The goal is a mean nearest-neighbour distance of 2.5694 Å for Mg3Te2S (P3m1), within 0.0005 Å. We vary the thickness of a film with (11-20) faces and calculate each setting with PBEsol in VASP. The workflow accepts only 4.4, 6.5, 8.7 and 10.9 Å as settings, so the answer has to come from this list.

We start at 6.5 Å and get 2.5684 Å.
The value is too low. With only one run we cannot tell the direction, so a second run at 8.7 Å follows and gives 2.5697 Å.
That is within the tolerance, so no further runs are needed.